### Search among crystals of space group I-42d for a given minimum direct gap

The aim is to find which of 12 crystals of space group I-42d has a minimum direct gap of 1.374 eV, within 0.060 eV. The minimum direct gap is calculated for one candidate at a time with GLLB-SC in GPAW. The crystal structures were relaxed with r2SCAN before these calculations. Each candidate's mean atomic mass is known beforehand and is given in the table below.

```
candidate	mean atomic mass (u)
MgSnAs2	73
GaAgSe2	84
CdSnP2	73
AlInAs2	73
GeS2	46
MgSiAs2	51
AlAgSe2	73
SiTe2	94
Ga2GeS	61
MgGeAs2	62
InAgSe2	95
InAlN2	42
```

The candidates are crystals of space group I-42d. For such crystals of space group I-42d, earlier results link a higher mean atomic mass with a smaller minimum direct gap in most cases. The choice relies on this link.

Starting with MgGeAs2, the result is 1.612 eV. The value exceeds the target, so the search moves to a higher mean atomic mass. MgSnAs2, at 73 u, gives 1.363 eV. With this result the target of 1.374 eV is met, and the search stops after two runs.